## Search over biaxial strain in the (110) plane for a target density of Be2Ge (antifluorite)

For Be2Ge (antifluorite), the biaxial strain in the (110) plane is sought at which the density equals 3.88 g/cm³ to within 0.01 g/cm³. The runs were made in MACE with MACE-MPA-0. Only the settings 0, +0.75, +1.5 and +2.25 % are available for the runs.

A first run was made at 0 %, giving 3.95 g/cm³.

With the value so far being too high, the search is moved towards +1.5 %, because stretching a crystal usually lowers its density. This run gives 3.88 g/cm³.

The target is met at +1.5 %, with 3.88 g/cm³. In total, two runs were made.